Screening of crystals of space group R-3 for a specified minimum direct gap

The question is which of 11 crystals of space group R-3 has a minimum direct gap of 6.3 eV, within 0.2 eV. The minimum direct gap is calculated with HSE06@PBE in GPAW 26.7.0, one candidate at a time. Before the calculations, the structures were relaxed with r2SCAN. For all candidates, the mean atomic mass is known beforehand, as shown below.

```
candidate    mean atomic mass (u)
CaZnC2O6                     22.5
NaBiO3                       56.0
LiBiO3                       52.8
CsSbF6                       46.1
La4ZrSi2O12                  47.1
Na2MgC2O6                    17.3
CdSnF6                       43.1
Li2MoGeO6                    27.8
In2O3                        55.5
MgSnB2O6                     26.1
RbPF6                        28.8
```

For crystals of space group R-3, earlier calculations indicate that the minimum direct gap is mostly smaller where the mean atomic mass is higher. The search made use of this. The initial candidate, In2O3, has a calculated minimum direct gap of 2.7 eV. The result lies below the target, and the search moves to a lower mean atomic mass. For RbPF6 (28.8 u) the calculation yields 10.0 eV. The straight line connecting the two most recent results reaches the target at a mean atomic mass of about 42.3 u, so CdSnF6, with 43.1 u, is calculated next. It gives 6.1 eV. This crystal is therefore the one that was sought, and the search ended there.